Among 12 crystals that contain germanium, the search looks for one with a density of 6.128 g/cm³ (within 0.100 g/cm³). Each candidate is calculated separately with PET-MAD-S 1.6 in UPET. The table below lists the mean atomic mass of each candidate, which was known before the search began.

<table>
<tr><th>candidate</th><th>structure</th><th>mean atomic mass (u)</th></tr>
<tr><td>WGeTe8</td><td>P422</td><td>127.73</td></tr>
<tr><td>GeSn2C</td><td>Pmn2_1</td><td>80.52</td></tr>
<tr><td>TaGe2</td><td>P6_222</td><td>108.74</td></tr>
<tr><td>SiGe</td><td>NiAs type</td><td>50.36</td></tr>
<tr><td>Si3Ge9Sn4</td><td>P3m1</td><td>75.80</td></tr>
<tr><td>Li4GeCS6</td><td>Cm</td><td>25.40</td></tr>
<tr><td>SiGe2C</td><td>P-4m2</td><td>46.34</td></tr>
<tr><td>Zn2GeSnAs4</td><td>I-4</td><td>77.72</td></tr>
<tr><td>GeSe</td><td>R3m</td><td>75.80</td></tr>
<tr><td>SiGeO4</td><td>Pc</td><td>27.45</td></tr>
<tr><td>GeSn</td><td>R3m</td><td>95.67</td></tr>
<tr><td>Zr2Ge2PF</td><td>P4mm</td><td>62.95</td></tr>
</table>

Earlier results for crystals that contain germanium show that those with a higher mean atomic mass mostly have a higher density. This guides the choice of candidates.

First, GeSe is calculated. Its density is 5.340 g/cm³. That is below the target. The next candidate therefore has a higher mean atomic mass: GeSn2C, at 80.52 u, which gives 6.218 g/cm³. With 6.218 g/cm³, GeSn2C reaches the target of 6.128 g/cm³ after two runs.